### The density of La2ScAlO6 (P4/mmm) as a function of pressure: locating a target value

At what pressure does the density of La2ScAlO6 (P4/mmm) reach 6.510 g/cm³, to within 0.007 g/cm³? We answer this with LDA calculations in Quantum ESPRESSO. Since calculations could be done at 0, 1.5, 3 and 4.5 GPa only, the question must be answered among these values.

The search opens with a run at 0 GPa, which gives 6.371 g/cm³. 1.5 GPa is the next choice: the value is too low, and pressure raises the density. It yields 6.418 g/cm³. From a straight line through the two latest points, the target should lie at roughly 4.4 GPa. A run at 4.5 GPa, the nearest setting to this, yields 6.508 g/cm³. This lies within the tolerance, so 6.510 g/cm³ counts as reached after three runs in total.